# Progress on finding the biaxial strain in the (0001) plane that gives Ti4ZnPbN2 (P-6m2) the wanted volume per atom

Using r2SCAN in VASP 6.6.1, we searched for the biaxial strain in the (0001) plane that brings the volume per atom of Ti4ZnPbN2 (P-6m2) to 14.205 Å³, with a tolerance of 0.020 Å³. The calculations could only be carried out at -0.8, 0, +0.8 and +1.6 %, so the answer has to be read from these settings.

At 0 %, the first calculation returned 14.069 Å³.

Since stretching a crystal usually gives it more volume, and the value found so far was too low, the search shifted to +0.8 %, where the result was 14.200 Å³.

Since this is within the tolerance, the search was complete.